### Isotropic strain required for a specified shortest interatomic distance in TiN (rock salt)

For TiN (rock salt), the isotropic strain is varied until the shortest interatomic distance equals 2.03 Å within 0.01 Å. Each run is an r2SCAN calculation in the unnamed plane-wave code. The accessible settings are limited to -5.73, -3.83, -1.33, -0.89 and 0 %.

At 0 %, the first result is 2.12 Å. The current value is too high. Since stretching the lattice lengthens the bonds, the next run uses -1.33 %. It gives 2.09 Å. From a straight line through the two latest results, the target falls at roughly -3.99 %. The closest available setting is -3.83 %. It yields 2.04 Å. The result meets the target of 2.03 Å within tolerance. The search ends after three runs.